The question considered here is which of 12 crystals that contain lead reaches a volume per atom of 14.25 Å³ to within 0.80 Å³. Calculations in GPAW with r2SCAN address it, candidate by candidate. For all candidates, the mean atomic mass is known in advance and is given below.

| candidate | mean atomic mass (u) |
|---|---|
| Sn3Pb5Se8 (P2/m) | 126.49 |
| CdCu2PbTe4 (I-42m) | 119.64 |
| PbTe (rock salt) | 167.40 |
| TlPbI2Br (Pmmm) | 149.06 |
| SrTiSnPbO6 (F-43m) | 55.74 |
| ZrSnPb2O6 (Fm-3m) | 72.03 |
| Pb2TeS (Cm) | 143.51 |
| Li3Pb (Fm-3m) | 57.00 |
| Al2Pb (CdI2 type) | 87.05 |
| HfPbSO2 (P4/mmm) | 89.95 |
| ZrTiPb2O6 (I4mm) | 64.95 |
| ZnPbTeS (P4/mmm) | 108.06 |

Earlier results for crystals that contain lead show that those with a higher mean atomic mass mostly also have a larger volume per atom. This tendency guides the choice of candidates here.

The first candidate is CdCu2PbTe4, with a volume per atom of 30.98 Å³. To lower the result, a candidate with a lower mean atomic mass is selected, namely SrTiSnPbO6 (55.74 u). It yields 12.75 Å³. A linear estimate from the last two results puts the target near a mean atomic mass of 61.00 u. The closest remaining candidate is ZrTiPb2O6 (64.95 u), which yields 13.60 Å³. The result matches the target of 14.25 Å³ within the tolerance, so this crystal is identified as the one sought.